### Finding the biaxial strain in the (0001) plane at which KLiTa2O6 (R3) reaches a wanted band gap

For KLiTa2O6 (R3), we ask which biaxial strain in the (0001) plane gives a band gap of 2.910 eV, with a tolerance of 0.020 eV, and answer it with PBEsol runs in the unnamed code. Runs can be performed at -1.5, -0.75, 0, +0.75 and +1.5 %, but not at any intermediate setting.

The first calculation, at +1.5 %, yields 2.646 eV.

Our first choice was an extreme setting, and its result was too low. All remaining candidates therefore lie on one side, and 0 % comes next, with a result of 2.921 eV.

The result falls within the tolerance, and no further runs are needed.